The question addressed here is at which biaxial strain in the (001) plane the density of CsRbNaYCl6 (F-43m) equals 3.036 g/cm³ to within 0.006 g/cm³. Calculations with r2SCAN in GPAW are used to answer it. The available runs are restricted to the settings -2.4, -1.6, -0.8 and 0 %.

Starting at 0 %, the calculation returns 2.962 g/cm³.

It is known that stretching a crystal usually lowers its density. With the present value too low, the appropriate next setting is -1.6 %, and it gives 3.037 g/cm³.

This meets the target within the tolerance, and the search is concluded.

Interpolation between the runs places exactly 3.036 g/cm³ at about -1.579 %.